The task is to find, among 15 films with (100) faces that contain palladium, one with a work function of 3.341 eV (within 0.080 eV). Candidates are calculated one by one using r2SCAN in VASP 6.6.1. We have the mean nearest-neighbour distance for all candidates from earlier calculations. They are listed here.

```
candidate	crystal structure	film	mean nearest-neighbour distance (Å)
SrPd2As2(100)	I4/mmm	8.7 Å	2.6124
Sr2AlPd2(100)	Fdd2	5.1 Å	2.7003
Pd8Mo(100)	I4/mmm	8.2 Å	2.6765
Ni4Pd(100)	C2/m	10.8 Å	2.4267
Ag2PdO2(100)	Immm	10.7 Å	2.1307
Lu2Pd2Pb(100)	P4/mbm	11.5 Å	2.8319
Pd4S(100)	P-42_1c	5.1 Å	2.2802
AgAu3Pd2(100)	C2/m	6.9 Å	2.8203
PdPtSi(100)	I-4m2	10.1 Å	2.4242
SrPd2Ge2(100)	I4/mmm	6.5 Å	2.6231
PdPtAs4(100)	P-1	16.7 Å	2.4259
CaPd2Ge2(100)	I4/mmm	6.4 Å	2.5824
Lu2InPd2(100)	P4/mbm	3.8 Å	2.7284
PdSn(100)	Pnma	9.1 Å	2.6779
Y2Pd2Pb(100)	P4/mbm	11.6 Å	2.8596
```

Among films with (100) faces that contain palladium, a larger mean nearest-neighbour distance has mostly gone with a smaller work function in earlier results. That guides the choice here.

Candidate one is Ni4Pd(100), which gives 4.610 eV. The result is too high. We move to Lu2InPd2(100), whose mean nearest-neighbour distance is larger at 2.7284 Å, and get 3.376 eV. With 3.376 eV, Lu2InPd2(100) is close enough to 3.341 eV. The search took two runs.